Which of these 12 crystals of space group Cm has a minimum direct gap of 2.407 eV, within 0.090 eV? I answered this with RPBE calculations in GPAW 26.7.0, one candidate after another. The geometries come from an earlier relaxation with PBEsol.

The mean atomic mass is already known for every candidate and is listed below.

```json
[
  {"candidate": "ZnCdHg4S6", "mean atomic mass (u)": 97.7},
  {"candidate": "In2SiGeO7", "mean atomic mass (u)": 40.2},
  {"candidate": "Mg3Hg3Se2S4", "mean atomic mass (u)": 80.1},
  {"candidate": "LuGa3O6", "mean atomic mass (u)": 48.0},
  {"candidate": "ScGaO3", "mean atomic mass (u)": 32.5},
  {"candidate": "Mg3Zn3Se2S4", "mean atomic mass (u)": 46.3},
  {"candidate": "Na3Cu5O4", "mean atomic mass (u)": 37.6},
  {"candidate": "GaInN2", "mean atomic mass (u)": 53.1},
  {"candidate": "AlGa2InO6", "mean atomic mass (u)": 37.7},
  {"candidate": "GaIn4AsP4", "mean atomic mass (u)": 72.8},
  {"candidate": "In2GeSnO7", "mean atomic mass (u)": 48.5},
  {"candidate": "Mg3Cd3Se2S4", "mean atomic mass (u)": 58.0}
]
```

I rely on a trend seen in earlier results for crystals of space group Cm: those with a higher mean atomic mass mostly have a smaller minimum direct gap.

The first candidate is Mg3Hg3Se2S4, and its minimum direct gap comes out as 0.798 eV.

The value falls short, so the next candidate is In2GeSnO7, with the lower mean atomic mass of 48.5 u. I get 2.005 eV.

Going by a straight line through the last two results, the target lies near a mean atomic mass of 38.0 u. The closest remaining candidate is AlGa2InO6, at 37.7 u, which gives 2.417 eV.

I stopped here, since this crystal fits the target of 2.407 eV.